Which of the 11 crystals of space group P4/mmm reaches a density of states near the Fermi level of 0.367 states/eV per atom, within 0.030 states/eV per atom, follows from calculations with optB86b-vdW in VASP 6.6.1, run for one candidate at a time.

For every candidate, the mean atomic mass is already known and appears in the table.

```
candidate,mean atomic mass (u)
TiCdTeO2,64
TaVC2,64
TiMoN2,43
TaMoC2,75
CoRuMo2,88
Al7In,38
Nb2CoRu,86
TiCdSO2,45
ZrTaC2,74
RbWN2F,63
Fe2PdPt,103
```

In earlier results for crystals of space group P4/mmm, the density of states near the Fermi level is mostly higher when the mean atomic mass is higher. The candidates are chosen with this in mind. The first result, for TiMoN2, is 0.590 states/eV per atom. The value is too high, so Al7In, with a lower mean atomic mass of 38 u, comes next and gives 0.385 states/eV per atom. This matches the target of 0.367 states/eV per atom, and the search ends after two runs.